What we want is the thickness of a film with (100) faces at which TiSiO4 (Pmn2_1) has an electron affinity of 6.1 eV, give or take 0.1 eV. To find it, we run PBE calculations in GPAW 26.7.0. Before guessing, remember that the setting can only be 4.2, 5.7, 7.1 and 8.5 Å, because those are the runs we are able to do.

We start at 8.5 Å and get 4.0 eV.
Look at where we started: an end of the range, and the value was already too low. Only one direction is left, so we go to 7.1 Å, which gives 4.4 eV.
Since the step was in the right direction but too small, 5.7 Å is next, and it gives 4.5 eV.
Right direction, but not far enough yet. Next is 4.2 Å, further along, with 6.1 eV.
That is within the tolerance, so we stop.

Putting it all together, this table has each run in sequence, first to last.

| thickness (Å) | electron affinity (eV) |
|---|---|
| 8.5 | 4.0 |
| 7.1 | 4.4 |
| 5.7 | 4.5 |
| 4.2 | 6.1 |